## Effective electron mass among crystals that contain calcium

The question was which of 17 crystals that contain calcium had an effective electron mass of 1.15 mₑ, within 0.05 mₑ. The effective electron mass was calculated for one candidate at a time with PBEsol in VASP.

Below, each candidate is listed with its minimum direct gap, taken from earlier calculations.

```
candidate	structure	minimum direct gap (eV)
BaCaTi2O6	Pm	2.269
Ca2OF2	Cmmm	3.292
BaCaPI	Pmm2	0.992
Ca2ScAsO6	I4/m	3.274
Ca2SbCl	P3m1	1.371
Ca2ZrSnS6	P2_1/c	0.711
CaMoO4	I4_1/a	3.354
CaHfS3	P3m1	1.437
Ca6SeSO4	P-3m1	1.687
CaBr2	rutile	4.354
CaSO4	I4_1/a	6.140
Na3CaYTe4	P-43m	2.453
CaMg2AsP	P3m1	1.960
CaZn3O4	I-42m	1.451
BaCaMgTeO6	F-43m	2.395
Ca3PbO4	C2/m	2.652
CaHfAl2O6	P4/mmm	2.855
```

For crystals that contain calcium, earlier results indicated that the effective electron mass was mostly larger where the minimum direct gap was larger. This rule guided the search. For the first candidate, Ca2SbCl, the result was 0.34 mₑ. To raise the value, Ca2ScAsO6 was calculated next, its minimum direct gap being 3.274 eV and thus larger. The result was 0.59 mₑ. A candidate with a larger minimum direct gap was needed because the result was too low. CaBr2, with 4.354 eV, gave 0.78 mₑ. Since the value fell short of the target, the next candidate was CaSO4, with a larger minimum direct gap of 6.140 eV. Its result was 1.14 mₑ. The search ended here, since this was the crystal that had been sought.